To find the pressure at which PbSe (rock salt) has a lattice parameter a of 6.0973 Å (within 0.0030 Å), I did a series of PBEsol runs with Quantum ESPRESSO. The set-up only allows runs at 0, 0.5, 1 and 1.5 GPa, so I can't check any intermediate values.

The first run, at 1 GPa, gave 6.0603 Å.
So far the value had come out too low. As pressure usually shortens the lattice parameters, the sensible next step was 0 GPa, and that run gave 6.0967 Å.
This meets the target of 6.0973 Å. The answer is therefore 0 GPa, with 6.0967 Å, found in two runs.